# Selecting from crystals that contain nitrogen by their densities

Among 15 crystals that contain nitrogen, the task is to identify a crystal whose density equals 6.795 g/cm³ within 0.200 g/cm³. Each candidate in turn is calculated with PW91 in GPAW 26.7.0.

Each candidate's mean atomic mass is known from the outset and is listed below.

| candidate | structure | mean atomic mass (u) |
|---|---|---|
| MgSiN2 | I-42d | 20 |
| ZrHfN2 | P-6m2 | 74 |
| ScInN2 | R-3m | 47 |
| Si3N4 | P6_3/m | 20 |
| AlBPN | P3m1 | 21 |
| InN | rock salt | 64 |
| Si3N4 | I-43d | 20 |
| ZrN | rock salt | 53 |
| BaHfN2 | R3m | 86 |
| InAlN2 | P4/mmm | 42 |
| GaInN2 | P4/mmm | 53 |
| MoN | WC type | 55 |
| Zr2CN | P-3m1 | 52 |
| ScAlN2 | R-3m | 25 |
| In2SbN | P-4m2 | 91 |

For crystals that contain nitrogen, it is known from earlier results that the mean atomic mass and the density mostly rise together: those with a higher mean atomic mass tend to have a higher density. This served as a guide in choosing. The search begins with ZrHfN2, for which the calculation gives 10.379 g/cm³. Since the result lies above the target, the next candidate should have a lower mean atomic mass. This is InAlN2, with 42 u, and its calculation gives 6.420 g/cm³. A linear estimate from the two most recent results places the target near a mean atomic mass of 45 u. Among the crystals left, ScInN2, with 47 u, is closest and yields 6.409 g/cm³. The calculation for ScInN2 departs from the expected trend and moves away from the target. This indicates that other factors besides the mean atomic mass play a part. The search continues with the remaining candidates. With the result too low, ZrN is chosen next for its higher mean atomic mass of 53 u. It gives 7.261 g/cm³. The last two results define a straight line that reaches the target at a mean atomic mass of about 50 u. Of the candidates not yet calculated, Zr2CN (52 u) is closest, and its result is 6.897 g/cm³. This crystal is therefore the one that was sought, found after five runs.